Choice of shear strain between [0001] and [11-20] for a target mean nearest-neighbour distance in AlFeBi2O6 (R3)

This entry determines, by PET-OMat-S calculations in UPET 0.3.1, the shear strain between [0001] and [11-20] at which AlFeBi2O6 (R3) attains a mean nearest-neighbour distance of 2.0138 Å within 0.0008 Å. Only the settings 0, +1.12, +2.25 and +3.38 % are open to calculation.

A first calculation at +3.38 % yields 2.0123 Å. I began at an extreme setting, and the value came out too low. That leaves the settings on a single side, and of these I take +1.12 % next. The result is 2.0192 Å. I choose +2.25 % next, a setting between +1.12 % and +3.38 %, whose results enclose the target. It yields 2.0161 Å. No available setting meets the target. The neighbouring settings +2.25 % and +3.38 % give results on either side of 2.0138 Å, and neither is close enough. I report +3.38 % as the closest, with 2.0123 Å, and estimate by linear interpolation that the target would be reached at about +2.9 %.